For Ge2TeSe (R-3m), we look for the pressure that brings the band gap to 0.63 eV, allowing a deviation of 0.01 eV, and we do so by running GLLB-SC calculations in GPAW. All crystal structures had first been relaxed with PBE, and the calculations were then carried out on those structures. The only settings at which we can run the calculation are 0, 0.5, 1 and 1.5 GPa.

We begin at 1.5 GPa, where the calculation yields 0.52 eV. The first run was made at one end of the range of settings, and its value came out too low. Only settings on one side of it are left to try, so we turn next to 0.5 GPa, which gives 0.59 eV. A linear estimate from the last two runs places the target near −0.07 GPa. The nearest setting we can use is 0 GPa, and there the calculation gives 0.63 eV. The result therefore lies close enough to the target of 0.63 eV, and we stop after three runs.